The target is a Debye temperature of 238 K, within 20 K. The candidates are 12 crystals that contain indium. They are calculated one after the other with PBEsol in CP2K 2026.2.

The mean nearest-neighbour distance of every candidate has been calculated before. These values appear in the table.

| candidate | structure | mean nearest-neighbour distance (Å) |
|---|---|---|
| ScInN2 | P3m1 | 2.114 |
| InNi4Ge3 | Im-3m | 2.597 |
| AlIn2As2P | Imm2 | 2.491 |
| YInN2 | R-3m | 2.384 |
| InAs | rock salt | 2.847 |
| In2Pt | antifluorite | 2.770 |
| Li2InSbSe4 | I-4m2 | 2.785 |
| GaInN2 | P4/mmm | 2.247 |
| CaIn3 | Cu3Au type | 3.294 |
| LiInS2 | I4_1/amd | 2.575 |
| InAlN2 | P4/mmm | 2.218 |
| Al2InN3 | P3m1 | 1.931 |

We rely on a trend seen in crystals that contain indium. There, the Debye temperature is mostly lower when the mean nearest-neighbour distance is larger. The trend applies only to crystals that contain indium.

1. For the first candidate, Al2InN3, the Debye temperature is 601 K.
2. This is too high. The next candidate should have a larger mean nearest-neighbour distance. In2Pt, at 2.770 Å, gives 202 K.
3. This is too low. The next candidate should have a smaller mean nearest-neighbour distance. LiInS2, at 2.575 Å, gives 371 K.
4. Since the result is too high, the next choice is InNi4Ge3, with a larger mean nearest-neighbour distance of 2.597 Å. The calculation gives 231 K.

This crystal is the one we were looking for. The search ends after four runs.